The task: among 14 crystals of space group C2/m, find one with a density of 8.8 g/cm³, within 0.3 g/cm³. Each candidate is calculated in turn with PBE in VASP.

Known beforehand is the mean atomic mass of each candidate:

\begin{tabular}{lr}
\hline
candidate & mean atomic mass (u) \\
\hline
Y2Si3O & 46.34 \\
Be3B2 & 9.73 \\
Zr2NbTe4 & 112.25 \\
Ga2SeS3 & 52.43 \\
B5P & 14.17 \\
Ti3Se & 55.64 \\
Ta2W & 181.91 \\
TiCl2F & 34.44 \\
AlSi2B4 & 18.06 \\
Mg3Cd2O5 & 37.77 \\
Co & 58.93 \\
P3C & 26.23 \\
Fe3CoGe4 & 64.62 \\
NiO2 & 30.23 \\
\hline
\end{tabular}

A rule from earlier results applies to crystals of space group C2/m. Those with a higher mean atomic mass mostly have a higher density. So the mean atomic mass guides the choice. We start with P3C. The result is 2.0 g/cm³. The value is below the target. Next is Zr2NbTe4, with a higher mean atomic mass of 112.25 u. It gives 7.1 g/cm³. That is too low. So a crystal with a higher mean atomic mass comes next: Ta2W, whose mean atomic mass is 181.91 u. It gives 17.3 g/cm³. After three runs, no match has turned up. The guiding rule, together with these results, places the wanted mean atomic mass between 112.25 u and 181.91 u. No candidate left to try lies inside that window. Of all the crystals computed, Zr2NbTe4 came nearest, with 7.1 g/cm³.